The question here is which of 13 crystals that contain tantalum has a mean nearest-neighbour distance of 2.75 Å to within 0.03 Å. We calculate the mean nearest-neighbour distance candidate by candidate with r2SCAN, using VASP. The mean atomic mass is already known for every candidate and is listed below.

| candidate | structure | mean atomic mass (u) |
|---|---|---|
| TaAl2 | fluorite | 78.3 |
| KNaTaNbO6 | Pmmm | 43.2 |
| LiTaO3 | cubic perovskite | 47.2 |
| Ta3Ga2 | P4/mbm | 136.5 |
| TiTa2W3 | P2/m | 160.2 |
| Ta5NbSb2 | P-4m2 | 155.1 |
| TaAlO4 | I-4m2 | 45.3 |
| TaVS5 | Cmmm | 56.0 |
| TaNbC2 | Cm | 74.5 |
| Ta2Nb3C2N3 | Amm2 | 70.7 |
| Ta2PdO6 | P-42_1m | 62.7 |
| TaIr | P4/mmm | 186.6 |
| Ta2NiO6 | Cmmm | 57.4 |

Among crystals that contain tantalum, a higher mean atomic mass has mostly gone together with a larger mean nearest-neighbour distance in earlier results. This trend guides which candidate we try next.

1. Calculating LiTaO3 first, we find a mean nearest-neighbour distance of 2.13 Å.
2. Since the value is too low, the next candidate should have a higher mean atomic mass. We chose Ta3Ga2, with 136.5 u, and found 2.56 Å.
3. A linear estimate from the two latest results points to a mean atomic mass around 176.0 u, and TaIr (186.6 u) is the nearest candidate still left. It gives 2.80 Å.
4. From a linear estimate based on the last two results, the target corresponds to a mean atomic mass near 176.2 u. The closest remaining candidate is TiTa2W3 (160.2 u), which yields 2.76 Å.

This meets the target of 2.75 Å within the tolerance, so the search ends with this crystal.